Screening sheets that contain gallium by effective electron mass

The goal is a crystal with an effective electron mass of 0.147 mₑ, within 0.002 mₑ. The candidates are 8 sheets that contain gallium. We compute them one after another with LDA in GPAW 26.7.0. The crystal structures were relaxed beforehand with r2SCAN+D3(BJ).

Earlier calculations give the minimum direct gap of each candidate, as listed below.

```
candidate          form  minimum direct gap (eV)
GaIn3Se4       2 layers                    0.978
GaSe           3 layers                    1.205
GaInSe2    single layer                    1.520
Ga2SeS         3 layers                    1.363
Ga4TeSeS2  single layer                    1.278
Ga4Se3S    single layer                    2.102
GaInS2         2 layers                    1.330
GaS            2 layers                    2.076
```

Previous results on sheets that contain gallium indicate that the effective electron mass is mostly larger where the minimum direct gap is larger. The search relies on this trend.

We compute Ga4Se3S first and obtain 0.183 mₑ.

This exceeds the target. The next candidate has a smaller minimum direct gap. We choose GaS, with 2.076 eV, which yields 0.516 mₑ.

Contrary to the trend, GaS takes us further from the target. This shows that the minimum direct gap does not decide everything. We continue. Since the value is above the target, we try GaIn3Se4, with a smaller minimum direct gap of 0.978 eV. This gives 0.147 mₑ.

It matches 0.147 mₑ within the tolerance. The search ends after three runs.